Selection from crystals of space group P3_121 that contain oxygen by minimum direct gap

The task is to find, among 8 crystals of space group P3_121 that contain oxygen, a crystal with a minimum direct gap of 3.6 eV, within 0.1 eV. Candidates are calculated one at a time with PBEsol in SIESTA 5.4.2. The geometries used here had been relaxed with PBE.

Known values of mean atomic mass for all candidates are given below.

```
candidate  mean atomic mass (u)
GaBiO4                     57.1
GaSbO4                     42.6
AlAsO4                     27.7
AlBiO4                     50.0
GaPO4                      27.4
AlPO4                      20.3
GaAsO4                     34.8
AlSbO4                     35.5
```

Among crystals of space group P3_121 that contain oxygen, those with a higher mean atomic mass have mostly had a smaller minimum direct gap in earlier results, and the search uses this as a guide. The calculation for AlSbO4, chosen first, gives a minimum direct gap of 2.6 eV. This is below the target, so the next candidate has a lower mean atomic mass: GaPO4, with a mean atomic mass of 27.4 u. It gives 4.4 eV. Drawing a straight line through the two latest results gives a mean atomic mass of roughly 31.0 u. Among the candidates left, AlAsO4 (27.7 u) is closest and gives 3.6 eV. AlAsO4 meets the target with 3.6 eV, after three runs.